Search over pressure for Se (C2/m): the lattice parameter b should come to 3.8224 Å within 0.0050 Å. Calculations: PBE, Quantum ESPRESSO. Runs are limited to 0, 0.5, 1 and 2 GPa.

At 0 GPa the calculation gives 3.8605 Å. The value so far is too high. Since pressure usually shortens the lattice parameters, the next setting is 0.5 GPa, which gives 3.8487 Å. The last two points put the target near 1.61 GPa on a straight line. Run at 2 GPa, the nearest available, gives 3.8124 Å. Between 0.5 GPa and 2 GPa the result crosses the target. Trying 1 GPa: 3.8349 Å. No available setting is within the tolerance. Between the neighbouring settings 1 GPa and 2 GPa the result passes 3.8224 Å, but neither value is near enough. 2 GPa is closer and gives 3.8124 Å. Drawing a straight line between the two results gives about 1.56 GPa as the crossing point.